Using UPET 0.3.1 with PET-OMat-S, we search for the biaxial strain in the (010) plane at which the volume per atom of Mg3ZnS4 (C2/m) comes to 17.88 Å³ within 0.06 Å³. The calculations are limited to a fixed set of settings, namely -2.4, -1.2, 0, +1.2 and +2.4 %.

We start at 0 %, which gives 17.57 Å³. So far the value is too low. Since stretching a crystal usually gives it more volume, the next run moves to the side that this points to, with +2.4 %, and gives 18.18 Å³. From a linear estimate based on the last two runs, the target lies at about +1.2 %. Running at +1.2 %, the nearest available setting, yields 17.86 Å³. The result falls within the tolerance, which completes the search in three runs.